The question was at which biaxial strain in the (001) plane the volume per atom of Li2GePbS4 (I-4) reached 23.206 Å³, within 0.030 Å³. It was answered with PBEsol calculations in GPAW. Runs were available for -3, -2, -1 and 0 %, and only for these.

Starting at 0 %, the calculation returned 23.743 Å³. It is known that stretching a crystal usually gives it more volume. With the value too high, -1 % was chosen next and gave 23.579 Å³. From the last two runs, a linear estimate placed the target near -3.3 %. Since -3 % was the closest available setting, it was used, giving 23.200 Å³. This was within the tolerance, and the search ended after three runs.

The table below lists each run described above, in chronological order.

```
strain (%)  volume per atom (Å³)
0                         23.743
-1                        23.579
-3                        23.200
```